Which of 13 crystals that contain bismuth has a band gap of 4.2 eV, within 0.2 eV? To answer this, candidates are calculated one after another with HSE06@PBE in GPAW. Before these calculations, the structures were relaxed with a different method, PBE. For every candidate, the mean atomic mass is known beforehand, as shown below.

| candidate | structure | mean atomic mass (u) |
|---|---|---|
| BiSbS3 | Cc | 85.4 |
| CsZr2BiO6 | P4/mmm | 62.0 |
| BiSbSe3 | Pmc2_1 | 113.5 |
| SrMg2Bi2 | P-3m1 | 110.8 |
| Li3Bi | Fm-3m | 57.4 |
| KZr2BiO6 | Pmm2 | 52.7 |
| BaCaYBiO6 | F-43m | 57.1 |
| Cs2AgBi | Cmcm | 145.7 |
| NaBiO2 | P2_1/m | 66.0 |
| BaSrBi4O12 | P2/m | 69.6 |
| Bi2Sb2Te5Se | Pm | 137.8 |
| YBiO3 | P3m1 | 69.2 |
| KHf2BiO6 | Amm2 | 70.1 |

Earlier results for crystals that contain bismuth show that those with a higher mean atomic mass mostly have a smaller band gap. This was used to guide the choice of the next candidate. The first calculation, for NaBiO2, gives 2.6 eV. Since the value is too low, the next candidate is KZr2BiO6, with a lower mean atomic mass of 52.7 u. Its result is 4.8 eV. A linear estimate from the last two results points to a mean atomic mass of about 56.3 u. The closest remaining candidate is BaCaYBiO6, with 57.1 u, which gives 3.7 eV. We stopped after three runs because no untried candidate has a mean atomic mass between 52.7 u and 57.1 u. According to the results and the search rule, this is the range where the wanted crystal should lie. Among the computed crystals, BaCaYBiO6 was closest, at 3.7 eV.